### Target linear thermal expansion coefficient at 300 K among crystals that contain tin

The search covers 13 crystals that contain tin. Linear thermal expansion coefficient at 300 K is calculated successively with PET-OMAD-S in UPET until a value within 0.8 ×10⁻⁶/K of 3.3 ×10⁻⁶/K is found.

For each candidate, the formation energy from earlier calculations is listed below.

| candidate | structure | formation energy (eV/atom) |
|---|---|---|
| Si5Sn | P3m1 | 0.097 |
| NaSnN | P6_3mc | -0.171 |
| Si3Sn5 | P-43m | 0.128 |
| TiSnS4 | I-4 | -0.669 |
| MgCuPdSn | F-43m | -0.405 |
| SiSn | P-6m2 | 0.128 |
| Ta6SnSb | Pm-3 | -0.123 |
| MgAgPdSn | F-43m | -0.421 |
| LiAlSn | half-Heusler | -0.186 |
| PtSn | NiAs type | -0.593 |
| Cd2SnS3 | P-3m1 | -0.515 |
| LiMgPdSn | F-43m | -0.618 |
| Si3SnC4 | P-43m | 0.079 |

Earlier results for crystals that contain tin show that those with a higher formation energy mostly have a smaller linear thermal expansion coefficient at 300 K. This guides the choice of candidates. First calculated: Si5Sn, with a linear thermal expansion coefficient at 300 K of 1.3 ×10⁻⁶/K. Since the value is below the target, Si3SnC4 is chosen for its lower formation energy (0.079 eV/atom). Result: 2.6 ×10⁻⁶/K. Search complete: this crystal meets 3.3 ×10⁻⁶/K.